Problem: find the biaxial strain in the (110) plane for which the in-plane stress of Si2GeSn (P-4m2) is 0.91 GPa, within 0.10 GPa. Method: calculations with PBEsol, carried out in CP2K. Calculations can only be carried out at the following settings: -1, -0.5, +0.5 and +1 %.

The search begins with a run at +0.5 %, which gives 0.58 GPa. It is known that more stretching needs more tensile stress. Since the value so far is too low, this points the search toward +1 %, and that setting gives 1.14 GPa. The closest result is the one for +1 %, at 1.14 GPa, but it is still outside the tolerance. The target of 0.91 GPa lies between the results for the neighbouring settings +0.5 % and +1 %, and a straight line between those two results reaches it at about +0.79 %.